This search looks for the biaxial strain in the (100) plane at which the minimum direct gap of BaSrF4 (P4/mmm) comes to 9.516 eV, to within 0.009 eV. mBJ calculations, run in VASP. Geometry came from a prior PBE relaxation. The grid of settings is fixed at -1, 0, +1 and +2 %, so every run has to use one of these.

Starting at 0 %: 9.688 eV.

The value is above target. To find the direction, a second run at +2 % gives 9.515 eV.

Close enough to the target of 9.516 eV. Search finished.